For LaScO3 (C2/m), find the pressure that gives a volume per atom of 13.95 Å³, to within 0.06 Å³. You compute each setting with CHGNet 0.3.0 in the chgnet package. You can run the calculation only at 0, 3, 6, 9 and 12 GPa.

Run one uses 0 GPa and returns 14.30 Å³.

So far the result is too high. We know that pressure lowers the volume per atom. This tells us which side to search, and the next run uses 3 GPa, which gives 13.95 Å³.

That meets the target within the tolerance. The search ends here, after two runs.